This section seeks the strain along [001] under uniaxial stress for which BaTiO3 (Amm2) attains a minimum direct gap of 3.84 eV, allowing a deviation of 0.02 eV. The minimum direct gap is calculated with HSE06 using PySCF. The calculations were performed on crystal structures that had first been relaxed with PBEsol. Runs were possible at -1.5, -0.75, 0, +0.75 and +1.5 % only, and the discussion below is confined to these settings.

Beginning at 0 %, the first run returns 3.91 eV.

As the value exceeds the target and the direction of change is not yet known, a second run is carried out at −0.75 %. It gives 3.83 eV.

With this result, the target of 3.84 eV is met within the tolerance, and the search concludes after two runs.

By interpolation between the results, the setting for exactly 3.84 eV is estimated at about −0.656 %.